The aim of this numerical experiment is to find the pressure at which the lattice parameter c of Hf2TiPb3O9 (P4/mmm) reaches 11.97 Å, within 0.01 Å, using PBE calculations in VASP 6.6.1. Runs are available at 0, 4, 8 and 12 GPa and at no other setting.

A first calculation at 0 GPa gives a value of 12.22 Å. As the current result is too high and pressure usually shortens the lattice parameters, the search continues on the side this indicates, with 4 GPa. That run gives 12.13 Å. From a straight line through the last two points, the target should lie at about 11.1 GPa. The closest setting that can be used is 12 GPa, which yields 11.97 Å. With this value inside the tolerance, the search is complete after three runs.